For MgCdHg2Te4 (Pmm2), the share of Hg replaced by Zn is varied until the mean nearest-neighbour distance comes to 2.7161 Å within 0.0050 Å. Runs use VASP 6.6.1 with r2SCAN. Calculations can be run at 0, 25, 50, 75 and 100 % and at no other settings.

A first run at 75 % yields 2.7061 Å. This is too low, and one run does not show which way to go, so a second run is made at 50 %. It gives 2.7195 Å. That is close enough to 2.7161 Å, and no further runs are made.